Among 16 barium-doped crystals that contain oxygen, the search looks for a maximum gap near the Fermi level of 4.13 eV, allowing 0.10 eV. Each candidate is calculated separately with PBEsol in the unnamed code. From earlier calculations, the change in volume per atom is known for each candidate. The values are:

```
candidate   crystal structure                      defect  change in volume (%)
Sr2GeO4                  Ama2  Ba-doped, cell of 28 atoms                 1.924
La2O3                    Ia-3  Ba-doped, cell of 40 atoms                 1.065
LaN3O6                    R3m  Ba-doped, cell of 50 atoms                 2.795
LaTaO4                 Cmc2_1  Ba-doped, cell of 24 atoms                 1.464
Sr2ScBiO6                 R-3  Ba-doped, cell of 40 atoms                 0.804
SrMoO4                 I4_1/a  Ba-doped, cell of 48 atoms                 1.731
LiLa2FeO6                 R-3  Ba-doped, cell of 40 atoms                 0.978
HfSiO4               I4_1/amd  Ba-doped, cell of 48 atoms                 4.133
K2Ge2Pb2O7                P-3  Ba-doped, cell of 39 atoms                −1.873
Y2O3                    P-3m1  Ba-doped, cell of 45 atoms                 2.580
KPd2O3                   R-3m  Ba-doped, cell of 48 atoms                 0.431
YTaO4                    C2/c  Ba-doped, cell of 24 atoms                 5.884
KLiTaNbO6                  R3  Ba-doped, cell of 40 atoms                 1.379
MgO2                     Pa-3  Ba-doped, cell of 48 atoms                 4.748
SrSiO3       cubic perovskite  Ba-doped, cell of 40 atoms                 1.339
ZrO2                 P4_2/nmc  Ba-doped, cell of 48 atoms                 3.719
```

Among barium-doped crystals that contain oxygen, a larger change in volume per atom has mostly gone with a larger maximum gap near the Fermi level in earlier results. The search uses this as a guide.

For Ba-doped HfSiO4, the first candidate, the maximum gap near the Fermi level is 4.81 eV. Too high. A crystal with a smaller change in volume per atom is chosen, Ba-doped Y2O3 (2.580 %), and gives 4.14 eV. This crystal is the one sought, and the search stops after two runs.